This search covers 16 crystals of space group Cm and targets a Young's modulus of 576.39 GPa within 10.00 GPa. The Young's modulus is calculated for each candidate in turn, with PET-OMat-S in UPET 0.3.1. Earlier calculations provide the following volumes per atom for the candidates.

```
candidate      volume per atom (Å³)
Zn3HgSe2S2                     23.5
PtSn3Se7S                      26.7
Cs4Sb3P3                       45.3
Ni3PtW                         12.7
Si9C                           18.0
CoNi2PdSi8                     13.8
CrW2MoC4                       10.0
CrPdPt3                        15.0
Fe3CoNiPd                      12.2
AlB3AsN3                       10.6
Ta5NbW6                        17.1
ZnInAgTe3                      33.2
Si7Ge8C                        20.4
Si2SnC3                        12.4
Al4Ni8BiSb3                    15.1
CoNiPt6Si4Ge4                  15.2
```

Earlier results for crystals of space group Cm show that those with a larger volume per atom mostly have a lower Young's modulus, which guides our choice among them.

1. The first result, for Ni3PtW, is 245.10 GPa.
2. The value is too low, and CrW2MoC4, having a smaller volume per atom of 10.0 Å³, is therefore examined. It gives 583.30 GPa.

The search ends here, since this crystal is the one that matches 576.39 GPa.